This section looks for a transverse speed of sound of 2.114 km/s, within 0.050 km/s, among 10 crystals that contain indium. We compute the transverse speed of sound of each candidate separately, with PET-OMAD-S in UPET. For all candidates, the mean atomic mass is known in advance. It is given below.

| candidate | mean atomic mass (u) |
|---|---|
| Y6GaInN8 (C2/m) | 52 |
| AgInTe2 (R3m) | 119 |
| Na2InCuP2 (P-4m2) | 48 |
| Al2InAs3 (I-4m2) | 66 |
| In8As7P (Pm) | 92 |
| InBSb2 (P-4m2) | 92 |
| AlGa2InS6 (R3) | 47 |
| Al2GaInSb4 (Pm) | 91 |
| InBSbP (P3m1) | 70 |
| Al3InP4 (R3m) | 40 |

In earlier results for crystals that contain indium, the mean atomic mass and the transverse speed of sound mostly move in opposite directions. A higher mean atomic mass thus points to a lower transverse speed of sound. This guides the choice.

For Al3InP4, the first candidate, the transverse speed of sound is 3.502 km/s.

This is too high. So a crystal with a higher mean atomic mass is next: InBSb2, with a mean atomic mass of 92 u. It gives 2.108 km/s.

This is the crystal that was sought.